Which of 8 crystals of space group C2 has a minimum direct gap of 1.87 eV, within 0.20 eV? Candidates are calculated one by one with PBE0 in the unnamed code. These calculations used structures already relaxed with r2SCAN.

For all candidates, the mean atomic mass is available beforehand:

| candidate | mean atomic mass (u) |
|---|---|
| Li4GeCO6 | 17 |
| In2Au2SeS3 | 100 |
| In2Cu2SeS3 | 66 |
| In2Ag2SeS3 | 78 |
| Li4ZrCO6 | 19 |
| Li2In2SeS3 | 52 |
| Li4TiCO6 | 15 |
| Li4HfCO6 | 26 |

Earlier results for crystals of space group C2 show that a higher mean atomic mass mostly goes with a smaller minimum direct gap. This guides the choice.

1. To begin, Li4TiCO6 was calculated. It gives 6.90 eV.
2. Above target, so In2Ag2SeS3 is chosen for its higher mean atomic mass of 78 u. It yields 1.98 eV.

With this result, the crystal sought is identified.